Tuning the lattice parameter a of AlB5N6 (R3) by pressure

I need the pressure at which AlB5N6 (R3) has a lattice parameter a of 4.5982 Å, with a tolerance of 0.0010 Å. To find it I ran GFN1-xTB calculations in tblite 0.8.0 at several settings. I can run the calculation at 0, 2, 4 and 6 GPa and at no other setting.

The first run, at 0 GPa, gives 4.6269 Å. It is known that pressure usually shortens the lattice parameters. The value I have is too high, so I stepped to 4 GPa on the appropriate side and obtained 4.6074 Å. A straight line through the last two runs reaches the target at about 5.9 GPa. The nearest available setting is 6 GPa, which gives 4.5981 Å. This value is acceptable, and I stopped the search.